The question addressed here is what share of Si replaced by Ti gives SiO2 (P3_121) a formation energy of -2.9233 eV/atom, allowing a deviation of 0.0080 eV/atom. It is answered by calculations with PBEsol in Quantum ESPRESSO 7.5. The setting may take the values 0, 33.3, 66.7 and 100 % and no others.

The search begins at 100 %, where the result is -3.0328 eV/atom. With the first run at the outermost setting and its value too low, only settings on the opposite side are left to consider. The next run, at 33.3 %, gives -2.9237 eV/atom. This value meets the target within the tolerance, and the search is therefore complete.